Using SevenNet-l3i5 in SevenNet, the formation energy is calculated for candidates from 11 crystals of space group Pmn2_1 in turn until one lies within 0.080 eV/atom of -0.635 eV/atom.

Earlier calculations provide the mean nearest-neighbour distance of all candidates. They are collected in the table below.

```
candidate  mean nearest-neighbour distance (Å)
MnFeCo2P2                               2.2190
SnSiO4                                  1.8767
InNi2Bi                                 2.6429
Co2ReWP2                                2.2542
GaAlP2                                  2.3738
Co2SiGe                                 2.3110
GaCd2AgS4                               2.4057
TaBiO4                                  2.0553
Ca2Zr2SO5                               2.1989
Ge3Sn                                   2.5429
FeSbAs                                  2.4443
```

Among crystals of space group Pmn2_1, a larger mean nearest-neighbour distance has mostly gone with a higher formation energy in earlier results. The choice of candidates follows this trend. The search starts with Co2ReWP2, which gives -0.454 eV/atom. Since the value is above the target, a crystal with a smaller mean nearest-neighbour distance is chosen next. This is MnFeCo2P2 (2.2190 Å), which gives -0.607 eV/atom. The value falls inside the tolerance. This is the crystal the search was for.